To find the share of Mg replaced by Li at which the density of Mg (hcp) comes to 0.888 g/cm³, give or take 0.080 g/cm³, I did a series of MEAM runs in LAMMPS 22 Jul 2025. Runs are possible at 0, 12.5, 62.5, 87.5 and 100 % and at no other settings.

The first run, at 87.5 %, gives 0.733 g/cm³. The result is too low. I made a second run at 12.5 % to find the direction, and it gives 1.613 g/cm³. A straight line through the last two runs reaches the target at about 74 %. The nearest setting available is 62.5 %, which gives 1.114 g/cm³. The search ends without a match. The target of 0.888 g/cm³ lies between the results for 62.5 % and 87.5 %, which are neighbouring settings, but neither is within the tolerance. The closest is 87.5 %, with 0.733 g/cm³. A straight line between the two results reaches the target at about 77 %.